Among 13 crystals that contain silicon, the aim is to find one with a band gap of 7.457 eV, within 0.200 eV. The band gap is calculated with PBE0@PBE in GPAW, one candidate at a time. Before these calculations, all structures had been relaxed with PBEsol.

The following table gives the known mean atomic mass of each candidate.

| candidate | structure | mean atomic mass (u) |
|---|---|---|
| HfSiO4 | Cmmm | 45 |
| SiGeSn2O8 | C2 | 39 |
| Si3GeO8 | P3 | 24 |
| ZrSiO4 | F-43m | 31 |
| K2SiF6 | Fm-3m | 24 |
| SiGeO4 | F-43m | 27 |
| Si2PbN4 | Pm | 46 |
| LiSiBSe4 | I-4 | 52 |
| ZnSiO3 | R32 | 28 |
| HfSi2GeO8 | P3m1 | 36 |
| SiO2 | P6_422 | 20 |
| HfSi4GeN8 | Pm | 34 |
| In4Si2GeSnO14 | Cm | 42 |

Earlier work on crystals that contain silicon links the mean atomic mass to the band gap inversely. Where the mean atomic mass is higher, the band gap mostly falls. This guides the selection.

For the first candidate, LiSiBSe4, the band gap is 4.118 eV. The value falls short of the target, so the search moves to a lower mean atomic mass. The next candidate, HfSi2GeO8, has 36 u. It yields 6.683 eV. A linear estimate from the last two results places the target near a mean atomic mass of 31 u. The closest remaining candidate is ZrSiO4, at 31 u. Its result is 7.248 eV. A straight line through the last two results puts the target at a mean atomic mass of about 29 u. Of the remaining candidates, ZnSiO3 comes nearest, with 28 u. It gives 6.025 eV. For ZnSiO3, the value moved the wrong way. The mean atomic mass alone does not determine the result. Further candidates are examined. Since the result is too low, a candidate with a lower mean atomic mass is chosen. SiO2 has a mean atomic mass of 20 u and gives 8.223 eV. The result is above the target. Moving to a higher mean atomic mass leads to Si3GeO8, whose mean atomic mass is 24 u. The calculation gives 7.403 eV. With this result the sought crystal is found. The search is complete.